# A crystal with a target defect formation energy among sodium vacancies

I searched 15 sodium vacancies for a defect formation energy of 0.728 eV, with a tolerance of 0.100 eV, calculating one candidate at a time with SevenNet-0 in SevenNet. I collected the outward shift of the neighbours of the candidates from earlier calculations in this table:

| candidate | crystal structure | defect | mean outward shift of neighbours (Å) |
|---|---|---|---|
| Na4Li2MnCl8 | I4/mmm | Na vacancy, cell of 29 atoms | 0.01 |
| Na3InP2O8 | C2/m | Na vacancy (6-fold site), cell of 41 atoms | 0.10 |
| Na2LiF3 | P-3m1 | Na vacancy, cell of 23 atoms | 0.13 |
| NaAlO2 | R-3m | Na vacancy, +1.2% biaxial strain in the (0001) plane, cell of 27 atoms | 0.05 |
| Na4AuPd3Pb4 | C222 | Na vacancy, cell of 23 atoms | -0.06 |
| NaS2 | I-42d | Na vacancy (4-fold site), cell of 23 atoms | 0.11 |
| NaAlSi | P4/nmm | Na vacancy, cell of 23 atoms | -0.05 |
| Na5AgF6 | P2/m | Na vacancy (site 3 of 3), cell of 23 atoms | 0.13 |
| Na5ReO6 | C2/m | Na vacancy (site 3 of 3), cell of 35 atoms | 0.07 |
| NaCd3 | Fm-3m | Na vacancy, cell of 31 atoms | -0.38 |
| Na6BrClO2 | Fm-3m | Na vacancy, cell of 39 atoms | 0.12 |
| KNaSb2O6 | R3 | Na vacancy, cell of 39 atoms | 0.05 |
| NaScO2 | R-3m | Na vacancy, cell of 27 atoms | 0.07 |
| NaRhO2 | R-3m | Na vacancy, cell of 27 atoms | 0.06 |
| Na6BrCl5 | Cmmm | Na vacancy (site 4 of 4), cell of 23 atoms | 0.08 |

Among sodium vacancies, a larger outward shift of the neighbours has mostly gone with a higher defect formation energy in earlier results. I relied on that when picking candidates. I started with the Na vacancy in Na5ReO6, which gives 2.395 eV. Since the value is too high, the next choice is the Na vacancy in Na4AuPd3Pb4, whose outward shift of the neighbours is smaller at -0.06 Å. The result is 0.659 eV. That does it: the Na vacancy in Na4AuPd3Pb4 gives 0.659 eV, close enough to 0.728 eV. It took two runs.